A value of the biaxial strain in the (001) plane is sought for which Y4Al4SiGe3 (Amm2) has a density of 4.677 g/cm³, within 0.010 g/cm³. The density is calculated with PET-MAD-S 1.6 using UPET. Runs are limited to the following settings: 0, +1, +2 and +3 %.

At +1 %, a value of 4.808 g/cm³ is obtained.

A value that is too high has been obtained up to this point. Given that stretching a crystal usually lowers its density, the next run is made at +2 %. The result is 4.741 g/cm³.

The last two runs, joined by a straight line, put the target at roughly +3.0 %. The run is made at +3 %, the nearest available setting, and gives 4.676 g/cm³.

Agreement with the target within the tolerance is reached, and the search is closed, three runs having been made.